Calculations with PBE+D3(BJ) (ABINIT) were used to establish which biaxial strain in the (001) plane brings the volume per atom of AlPS4 (P-42c) to 23.67 Å³, with a tolerance of 0.02 Å³. At 0, +1, +2 and +3 %, and at no other setting, runs could be performed.

At 0 %, the initial value is 23.40 Å³. So far the result is too low, and stretching a crystal usually gives it more volume. The search therefore moves to +2 %, where the value is 23.67 Å³. The result meets the target of 23.67 Å³ within the tolerance, which ends the search.